The aim is to find the biaxial strain in the (010) plane at which HfMo2N3 (C2/m) reaches a density of 10.78 g/cm³, to within 0.02 g/cm³. We use PBEsol calculations, run in the unnamed plane-wave code. We can only run the calculation at 0, +0.8, +1.6 and +2.4 %.

Our first run is at 0 % and gives 10.99 g/cm³. So far the result is too high. We know that stretching a crystal usually lowers its density, and that points the search toward +1.6 %. The run with +1.6 % gave 10.78 g/cm³. That is within the tolerance, so the search stops here.